Locating the pressure at which Sb2CO5 (Imm2) attains a given lattice parameter a

At what pressure does the lattice parameter a of Sb2CO5 (Imm2) reach 3.4050 Å, within 0.0020 Å? We answer this with LDA calculations in SIESTA. Runs are limited to 0, 1.5, 3 and 4.5 GPa, and no intermediate settings are available.

The first run, at 0 GPa, gives 3.4327 Å.

Physically, pressure usually shortens the lattice parameters. As the value so far is too high, the next run was made with 1.5 GPa, which yields 3.4182 Å.

A linear estimate from the last two results places the target near 2.9 GPa. We therefore run at 3 GPa, the closest available setting, and obtain 3.4047 Å.

The result is within the tolerance of the target value, so no further runs are needed.